Finding the biaxial strain in the (001) plane that gives Ni2PI (Cm) a wanted mean nearest-neighbour distance

We want the mean nearest-neighbour distance of Ni2PI (Cm) to come to 2.3287 Å, within 0.0030 Å, by changing the biaxial strain in the (001) plane. Calculations with PET-MAD-S 1.6 in UPET show when it does. The choice is limited to 0, +1.2, +2.4 and +3.6 %, the only settings at which runs can be made.

The search begins at 0 %, which gives 2.3051 Å. The current value is too low. Since stretching a crystal usually moves its atoms apart, we choose +1.2 %, and the result is 2.3201 Å.

From the last two runs, a linear estimate puts the target at about +1.9 %. At +2.4 %, the nearest available setting, the result is 2.3347 Å. No setting hits the target. The neighbours +1.2 % and +2.4 % give results on either side of 2.3287 Å, but neither is within the tolerance. The closer one is +2.4 %, with 2.3347 Å. A straight line between the two reaches 2.3287 Å at about +1.9 %.